We search for the number of layers that brings the minimum direct gap of HfSeS (C2/m) to 0.97 eV. The tolerance is 0.01 eV. All runs use r2SCAN+D3(BJ) in GPAW. Runs are possible only at 1, 2, 3 and 5 layers.

First run: at 2 layers, the value is 1.04 eV.

The value is too high. With one point the direction is unclear. At 5 layers, the second run gives 0.97 eV. This result meets the target. The search stops after two runs.